### Setting the pressure to reach a wanted density for Si2Ge3Sn3 (P3m1)

In this exercise we ask at which pressure the density of Si2Ge3Sn3 (P3m1) reaches 4.92 g/cm³, within 0.03 g/cm³. We answer it with PBE calculations in GPAW. The available settings are limited to 0, 1.5, 3 and 6 GPa.

We start at 0 GPa. The result is 4.79 g/cm³. The value so far is too low. Since pressure raises the density, the next setting should be 1.5 GPa. It gives 4.93 g/cm³. That is within the tolerance of the target, so no further runs are needed.